The aim of this search is to find the biaxial strain in the (010) plane at which the density of ZrTi3Si2Ge2 (Pm) reaches 5.546 g/cm³, within 0.010 g/cm³. Each run is a MACE-MPA-0 calculation in MACE 0.3.16. Only the settings -1.6, -0.8, 0, +0.8 and +1.6 % can be computed.

At 0 %, the first calculation gives 5.608 g/cm³.

The next setting follows from the fact that stretching a crystal usually lowers its density. Since the value so far is too high, the run is made at +1.6 %, and the result is 5.495 g/cm³.

From the last two runs, a linear estimate puts the target at about +0.88 %. The run is made at +0.8 %, the nearest available setting, and gives 5.552 g/cm³.

This value matches 5.546 g/cm³ within the tolerance, which ends the search.